Among 10 films with (110) faces, which has an ionisation energy of 5.38 eV? We accept a deviation of 0.10 eV. The ionisation energy comes from revPBE calculations in SIESTA 5.4.2, one candidate at a time. The structures were relaxed beforehand with PBEsol.

The band gap of every candidate is known from earlier calculations. The table lists them.

```
candidate      crystal structure                     film  band gap (eV)
Lu2Si2O7(110)               C2/m                   15.8 Å          4.416
InAs(110)            zinc blende                   17.2 Å          0.629
Sc4InN5(110)                C2/m                   12.1 Å          0.974
ScN(110)                       –  10 Å, Sc at the surface          0.433
CdGeP2(110)                I-42d                    4.0 Å          1.294
GaP(110)             zinc blende                    7.7 Å          1.277
InSb(110)            zinc blende                    6.9 Å          0.235
BN(110)                        –    8 Å, B at the surface          2.477
HfSiO4(110)             I4_1/amd                   11.6 Å          4.706
ScInN2(110)               P4/mmm                    4.6 Å          0.188
```

In films with (110) faces, a larger band gap tends to come with a higher ionisation energy. Earlier results show this, and it steers the next pick.

BN(110) is tried first. Its ionisation energy is 6.45 eV. We need to come down, so we choose CdGeP2(110), whose band gap is smaller, at 1.294 eV. This gives 5.41 eV. This crystal fits. No further candidate is needed.